Which of 11 crystals that contain palladium has a shear modulus of 69.76 GPa, within 2.00 GPa? We calculate the shear modulus for one candidate at a time, using PET-OMat-S in UPET. We already have the formation energy for each candidate from earlier calculations. Here they are.

\begin{tabular}{lrr}
\hline
candidate & structure & formation energy (eV/atom) \\
\hline
Co3Ni3Pd & R3 & 0.029 \\
Pd4PtRuBi6 & R-3 & -0.160 \\
Fe3Co2Pd & P4/mmm & -0.030 \\
Eu2AlPd2 & Fdd2 & -0.756 \\
Fe3CoNiPd & Cm & 0.003 \\
Fe2PdPt & P4mm & -0.100 \\
ZrPd7As2 & I4/mmm & -0.550 \\
FeCoPd2 & Pmmm & -0.008 \\
Na4NiPdAs4 & C2/m & -0.387 \\
NiPd3Si2Ge2 & Pm & -0.441 \\
BaPd2Bi2 & P4/mmm & -0.489 \\
\hline
\end{tabular}

For crystals that contain palladium, earlier results show that the formation energy and the shear modulus mostly rise together. So a higher formation energy points to a higher shear modulus. I chose candidates with this in mind.

For BaPd2Bi2, the first candidate, we get 15.62 GPa. This is too low. So we pick a crystal with a higher formation energy: Co3Ni3Pd, with 0.029 eV/atom. It gives 82.85 GPa. The last two results give a linear estimate of about −0.072 eV/atom for the formation energy. Among those left, Fe2PdPt is nearest, at −0.100 eV/atom. It gives 35.64 GPa. From the last two results, a straight line suggests a formation energy near −0.007 eV/atom. We take FeCoPd2, whose formation energy is −0.008 eV/atom. The result is 74.65 GPa. We draw a straight line through the last two results. It meets the target at a formation energy of about −0.020 eV/atom. The nearest remaining crystal is Fe3Co2Pd (−0.030 eV/atom). Its result is 68.65 GPa. It meets the target within the tolerance. The search needed five runs to find this crystal.